**The biaxial strain in the (001) plane at which Al2GaIn2Sb5 (Cm) attains a chosen density**

For Al2GaIn2Sb5 (Cm), we searched for the biaxial strain in the (001) plane that brings the density to 5.161 g/cm³, allowing a deviation of 0.010 g/cm³, using r2SCAN as implemented in VASP. Runs are available at -4.5, -3, -1.5 and 0 % and at no other settings.

Our first calculation was done at 0 %. It yields 5.065 g/cm³. The value so far is too low. Since stretching a crystal usually lowers its density, the next run moved to -1.5 %, which gave 5.158 g/cm³. The result falls within the tolerance, so this setting is the one we keep.